### Finding which of the crystals that contain lutetium reach a wanted band gap

Here 10 crystals that contain lutetium are screened for a band gap of 2.126 eV, within 0.100 eV. The band gap of each candidate is computed separately with PBE in VASP 6.6.1. The volume per atom of each candidate is known from earlier calculations. The following table lists these values.

```
candidate      structure  volume per atom (Å³)
LuTaO4              R-3m                  11.3
LuNi2P2C          I4/mmm                  13.3
LaLuTa2O8             P2                  13.2
LuAl7Au3            R-3c                  18.0
LaLu2YO6          P4/mmm                  14.8
SmLuIn2          Heusler                  27.5
Lu2Ga8Cu          P4/mmm                  18.3
LaLuY2N3F3            Pm                  15.7
La4Lu2ScAlO12         Cm                  14.4
LuAgSO             I-4m2                  17.5
```

For crystals that contain lutetium, earlier results link volume per atom and band gap. Those with a larger volume per atom mostly have a smaller band gap. This relation guides the choice.

The search starts with SmLuIn2, which gives 0.000 eV.

Being below the target, this calls for a candidate with a smaller volume per atom. Lu2Ga8Cu, at 18.3 Å³, gives 0.000 eV.

A result that is too low calls for a smaller volume per atom. The candidate LaLuTa2O8 has 13.2 Å³. It yields 4.031 eV.

Line through the last two results: volume per atom ≈ 15.6 Å³. Nearest candidate left is LaLuY2N3F3 at 15.7 Å³. It gives 1.616 eV.

A straight line through the last two points indicates a volume per atom of about 15.2 Å³, and LaLu2YO6, whose volume per atom of 14.8 Å³ is the nearest among the rest, returns 2.065 eV.

With this result, the target of 2.126 eV is met within the tolerance. The crystal sought has thus been found.